Determination of the biaxial strain in its plane at which MoO3 (single layer) attains a prescribed electron affinity

The following question is considered: at which biaxial strain in its plane is an electron affinity of 6.798 eV obtained for MoO3 (single layer), within 0.020 eV? It is answered by calculations with r2SCAN in VASP. The settings open to calculation are restricted to -2, -1, 0, +1 and +2 %.

At 0 %, the first run yields 6.695 eV.

The value obtained is too low. To establish which way to go, a further run is carried out at −2 %, which yields 6.925 eV.

If the last two runs are joined by a straight line, the target is reached at about −0.9 %. The nearest setting that can be used is −1 %, where the value is 6.804 eV.

This is within the tolerance, and the search ends.